# Tuning the band gap of YNbO4 (P2_1) by pressure

To find the pressure giving YNbO4 (P2_1) a band gap of 2.466 eV (tolerance 0.008 eV), a series of PBEsol calculations was run in ABINIT. Calculations are available only at the following settings: 0, 1.5, 3 and 6 GPa.

The first run, at 1.5 GPa, gives 2.527 eV. The value lies above the target. To fix the direction, a further run at 0 GPa is made. It gives 2.594 eV.

The linear estimate is 2.9 GPa. The next run is therefore at 3 GPa, and it gives 2.471 eV. This meets the target of 2.466 eV within the tolerance, and the search stops here.